This workflow looks for the strain along [100] under uniaxial stress that brings the density of Li2CuW2O8 (P-1) to 6.372 g/cm³, with a tolerance of 0.010 g/cm³. The calculations use PET-OMat-S in UPET 0.3.1. Only the settings -3, -1.5, 0, +1.5 and +3 % can be computed.

The search starts at +3 %, where the result is 6.318 g/cm³. So far the value is too low. It is known that stretching a crystal usually lowers its density, and this points to +1.5 % as the next setting. The run there returns 6.379 g/cm³.

With this result inside the tolerance, the workflow stops, having used two runs in total. An interpolation between the runs puts the point of exactly 6.372 g/cm³ at about +1.67 %.